# Selecting from crystals of space group C2/m by formation energy

Calculations with SevenNet-0+D3(BJ) in SevenNet 0.13.0 are run on 12 crystals of space group C2/m in turn. The aim is a formation energy of -0.6534 eV/atom. The tolerance is 0.1000 eV/atom.

Earlier calculations provide the starting data. The table lists the volume per atom for each candidate.

```
candidate   volume per atom (Å³)
Li2Nb4O11                   13.4
ScGaCu2O4                   12.0
Mo2Se3S                     19.5
ScGaO3                      11.9
ScInCu2O4                   13.4
Zr2HfSiO8                   11.6
ScGa2Cu3O6                  11.7
Sb2Te3                      30.6
CuCl2                       21.5
NbGaO4                      12.8
Sb2S3                       23.1
Sr2HfSnO6                   13.6
```

Earlier results for crystals of space group C2/m show that those with a larger volume per atom mostly have a higher formation energy. This guides the choice of candidates.

1. The first candidate is Mo2Se3S. Its formation energy comes out as -0.8152 eV/atom.
2. The target is higher than this result. The next choice is Sb2S3, whose volume per atom is larger, at 23.1 Å³. It gives -0.3609 eV/atom.
3. The last two results define a straight line in volume per atom. This line meets the target near 20.8 Å³. CuCl2 is nearest to that, at 21.5 Å³, and gives -0.5855 eV/atom.

This crystal is the one that was looked for. The search ends here.